Among 11 chlorine-doped crystals, we search for one with a change in volume per atom of 2.51 % within 0.10 %. Candidates are computed one by one using r2SCAN+D4 in the unnamed code.

The table below lists the distance to the site's neighbours of each candidate, known from earlier calculations.

```json
[
  {"candidate": "Mg2BiAsO6", "crystal structure": "Cmcm", "defect": "Cl-doped, cell of 40 atoms", "mean distance to neighbours (Å)": 2.596},
  {"candidate": "Zn5CdTe3Se3", "crystal structure": "P3m1", "defect": "Cl-doped, cell of 36 atoms", "mean distance to neighbours (Å)": 2.659},
  {"candidate": "SiN2", "crystal structure": "Pa-3", "defect": "Cl-doped, cell of 48 atoms", "mean distance to neighbours (Å)": 2.089},
  {"candidate": "BN", "crystal structure": "wurtzite", "defect": "Cl-doped, cell of 72 atoms", "mean distance to neighbours (Å)": 1.846},
  {"candidate": "Li2Se", "crystal structure": "antifluorite", "defect": "Cl-doped, cell of 48 atoms", "mean distance to neighbours (Å)": 2.721},
  {"candidate": "AlGaCu2S4", "crystal structure": "I-42m", "defect": "Cl-doped, cell of 32 atoms", "mean distance to neighbours (Å)": 2.559},
  {"candidate": "MgSe", "crystal structure": "zinc blende", "defect": "Cl-doped, cell of 54 atoms", "mean distance to neighbours (Å)": 2.675},
  {"candidate": "Ga2TeSe", "crystal structure": "R3m", "defect": "Cl-doped, −0.5% biaxial strain in the (0001) plane, cell of 28 atoms", "mean distance to neighbours (Å)": 2.611},
  {"candidate": "Sb2TeSe", "crystal structure": "P3m1", "defect": "Cl-doped, cell of 48 atoms", "mean distance to neighbours (Å)": 2.948},
  {"candidate": "GaN", "crystal structure": "zinc blende", "defect": "Cl-doped, cell of 32 atoms", "mean distance to neighbours (Å)": 2.456},
  {"candidate": "GaS", "crystal structure": "R-3m", "defect": "Cl-doped, +2.4% biaxial strain in the (0001) plane, cell of 64 atoms", "mean distance to neighbours (Å)": 2.550}
]
```

Guided by earlier results for chlorine-doped crystals, in which a larger distance to the site's neighbours mostly accompanies a smaller change in volume per atom, the search picks candidates accordingly.

We begin with Cl-doped MgSe, obtaining −0.09 %.

Next is Cl-doped SiN2, whose distance to the site's neighbours of 2.089 Å is smaller. Its result is 2.47 %.

With a result of 2.47 %, Cl-doped SiN2 reaches the target of 2.51 % in two runs.